### Finding the share of Al replaced by Sc at which Al3GaB2N6 (Cm) reaches a wanted mean nearest-neighbour distance

We look for the share of Al replaced by Sc at which Al3GaB2N6 (Cm) has a mean nearest-neighbour distance of 1.7577 Å (to within 0.0030 Å), using PBE in the unnamed code. Runs can be performed at 0, 33.3, 66.7 and 100 %, but not at any intermediate setting.

We start at 100 %, which gives 1.7823 Å. The first run used an end setting of the range and gave a value that is too high, so only settings on one side remain. We therefore continue with 33.3 %, which gives 1.7346 Å. A linear estimate from the last two results points to about 66 %, so we run at 66.7 % and obtain 1.7583 Å. This matches the target of 1.7577 Å within the tolerance, so the search ends.